The aim of this series of runs is to find the strain along [100] under uniaxial stress at which the transverse strain of TaNbP2 (Imm2) reaches -0.343 %, within 0.030 %. Each run is a PBEsol calculation in the unnamed code. Because runs are possible only at -1, -0.5, +0.5 and +1 %, any setting outside this list lies beyond what the data set can address.

At +0.5 %, the starting point, the calculation yields -0.181 %. The result up to here was too high. Given that a crystal that is stretched in one direction usually shrinks across it, the appropriate next setting was +1 %, and it gave -0.353 %. This is within the tolerance of the target, so the search ended here after two runs.